At which thickness of a film with (010) faces does the electron affinity of Ag2S (Cmcm) reach 3.329 eV, within 0.050 eV? We answer this with HSE06@PBE calculations in GPAW. Structures were relaxed beforehand with r2SCAN. Calculations are available only at 3.5, 6.9, 10.4 and 13.9 Å.

Starting at 6.9 Å gives 3.804 eV. A second point is needed, as the value is too high and its trend unknown. At 10.4 Å, it is 4.213 eV. The direction was wrong. On the opposite side, at 3.5 Å, the result is 3.342 eV. After three runs, the result at 3.5 Å, 3.342 eV, matches the target.